Goal for ZrSnS4 (single layer): find the biaxial strain in its plane that gives an ionisation energy of 7.121 eV, to within 0.008 eV. Runs are done in GPAW at the HSE06@PBE level. The crystal structures were relaxed beforehand with PBE. We can set up runs at -1, -0.5, 0, +0.5 and +1 % and at no other setting.

At -0.5 % the result is 7.165 eV.

Too high so far, and one run does not show which way to go. A second run at 0 % gives 7.204 eV.

A straight line through the last two runs reaches the target at about -1.06 %. The nearest available setting is -1 %, which gives 7.125 eV.

Close enough to 7.121 eV. Stopped after three runs.